Our aim was to tune the share of N replaced by B until the distance to the site's neighbours of TaNb3N4 (Fmm2) came within 0.0030 Å of 2.2420 Å. All runs were done in MACE with MACE-MPA-0. The calculations could be done at 0, 8.33, 12.5 and 25 % only.

At 8.33 %, the result is 2.2504 Å. This is higher than we want, and we need a second point to see which way to go. At 0 % we get 2.2347 Å. In the end no setting worked. The settings 0 % and 8.33 % are neighbours, and 2.2420 Å falls between their results, yet both miss the tolerance. The nearest is 0 %, giving 2.2347 Å, and a linear interpolation puts the target at roughly 3.9 %.